Which thickness of a film with (100) faces brings the electron affinity of AlBN2 (Pmn2_1) to 2.26 eV, within 0.01 eV? Calculations with PBE, done in VASP, settle this. Before these calculations, the structures had been relaxed with PBEsol. Calculations can be done at 4.2, 7.1, 9.9 and 12.7 Å and at no other setting.

The first run, at 4.2 Å, gives 2.98 eV.

The first run used a setting at one end of the range. Its value was too high. Only settings on one side remain. The next run uses 9.9 Å. It gives 2.26 eV. The setting 9.9 Å gives 2.26 eV, which meets the target. The search used two runs.